The aim of this search is to find the pressure at which the minimum direct gap of Li4GeCO6 (C2) reaches 5.469 eV, within 0.020 eV. Each run is an r2SCAN calculation in the unnamed plane-wave code. Only the settings 0, 4, 8, 12 and 16 GPa can be computed.

Starting at 0 GPa, the calculation returns 5.153 eV. The first run used the setting at one end of the available range, and its result was too low. Only settings on one side of it remain, so the next run uses 8 GPa, which gives 5.396 eV.

A linear estimate from the last two results places the target near 10.4 GPa. The next run is therefore at 12 GPa, the closest setting available, and it gives 5.467 eV. The search is complete after three runs, because this value is within the tolerance.